This search runs through 9 crystals that contain indium one at a time, calculating the bulk modulus with PBE in VASP, until one gives 119.97 GPa within 3.00 GPa.

From earlier calculations, the mean nearest-neighbour distance is known for each candidate. The values are:

| candidate | structure | mean nearest-neighbour distance (Å) |
|---|---|---|
| InS | rock salt | 2.8459 |
| In6Sb5P | P-3m1 | 2.9893 |
| ScInCu2O4 | P-3m1 | 1.9275 |
| AlInSe3 | P6_3/mmc | 2.5868 |
| LiZr2InNi | Cmmm | 2.6440 |
| BaIn2As2 | P6_3/mmc | 2.8860 |
| CaIn2SbP | P6_3mc | 2.8266 |
| Al2InP3 | Imm2 | 2.4077 |
| InAg3 | P-6m2 | 2.9378 |

Among crystals that contain indium, a larger mean nearest-neighbour distance has mostly gone with a lower bulk modulus in earlier results. The search uses this as a guide. The calculation for CaIn2SbP comes first and yields 41.52 GPa. Too low. A crystal with a smaller mean nearest-neighbour distance is chosen, ScInCu2O4 (1.9275 Å), and gives 127.88 GPa. This is too high, so the next candidate has a larger mean nearest-neighbour distance: AlInSe3, with 2.5868 Å. It gives 59.34 GPa. The value is too low. The candidate Al2InP3 has a smaller mean nearest-neighbour distance, 2.4077 Å, and its result is 74.30 GPa. After four runs, the search stops without a result. The target was 119.97 GPa. The results and the search rule place the mean nearest-neighbour distance of the wanted crystal between 1.9275 Å and 2.4077 Å, and none of the remaining candidates has a mean nearest-neighbour distance in this interval. The nearest value came from ScInCu2O4, at 127.88 GPa.